Tuning the volume per atom of Ga2GeBi2Te7 (P3m1) by biaxial strain in the (0001) plane

This entry determines the biaxial strain in the (0001) plane at which the volume per atom of Ga2GeBi2Te7 (P3m1) reaches 30.46 Å³, within 0.04 Å³, using r2SCAN+rVV10 calculations in VASP. Calculations are available only at the following settings: -1.5, -0.75, 0, +0.75 and +1.5 %.

At 0 %, the starting point, the result is 30.28 Å³. Given that stretching a crystal usually gives it more volume, and that the present result is too low, the search continues with +0.75 %. The value there is 30.48 Å³. With that, the result lies within the tolerance, and the search stops after two runs. An exact value of 30.46 Å³ corresponds, by interpolation, to about +0.675 %.